Candidates from crystals of four elements for a required Young's modulus

Search over 15 crystals of four elements for a Young's modulus of 38.5 GPa, to within 8.0 GPa. Calculations: SevenNet-0+D3(BJ) in SevenNet 0.13.0, one crystal at a time. Previously calculated volume per atom per candidate:

| candidate | structure | volume per atom (Å³) |
|---|---|---|
| LuTlAsCl | R3m | 27.41 |
| Al3GaB2P6 | Pm | 16.97 |
| SiSnN2O | Cc | 15.12 |
| AlGaBi2O6 | P-6m2 | 13.23 |
| Ga2Tl2TeSe3 | P3m1 | 29.02 |
| BaTaNO2 | P4mm | 14.11 |
| ZrHf2SnS8 | I-42m | 20.20 |
| Mg2ZnCdS4 | P3m1 | 22.26 |
| Sr4ZrTi3O12 | Im-3m | 12.65 |
| ScGaCu2O4 | P-3m1 | 11.92 |
| Ba3ZrSn2O9 | P-3m1 | 14.65 |
| CsRbPtI6 | F-43m | 39.22 |
| Ca2HfSnO6 | C2/m | 12.77 |
| RbK2Nb3O9 | P3m1 | 13.52 |
| Ga3AsP2O12 | C2 | 13.27 |

Earlier results for crystals of four elements show that those with a larger volume per atom mostly have a lower Young's modulus. Used this to choose the next candidate. For CsRbPtI6, taken first, the calculated Young's modulus is 10.9 GPa. Result below target. Next candidate Ga2Tl2TeSe3, whose volume per atom of 29.02 Å³ is smaller. It gives 20.3 GPa. Too low, so next a crystal with a smaller volume per atom: LuTlAsCl (volume per atom 27.41 Å³), which gives 36.8 GPa. This is the crystal sought (target 38.5 GPa). Search stopped after three runs.